### Which biaxial strain in the (0001) plane gives Ti2SiPb (P-6m2) the density we want?

Using PBEsol in VASP, I look for the biaxial strain in the (0001) plane at which the density of Ti2SiPb (P-6m2) equals 7.261 g/cm³, within 0.005 g/cm³. I can only run the calculations at -1.5, -1, -0.5 and 0 %, so the answer must be picked from these settings.

Starting at -1 %, I obtain 7.227 g/cm³.

The value so far is too low. Since stretching a crystal usually lowers its density, I know which side to search on, and I try -1.5 % next. It gives 7.262 g/cm³.

At -1.5 % I get 7.262 g/cm³, which meets the target of 7.261 g/cm³. The search took two runs.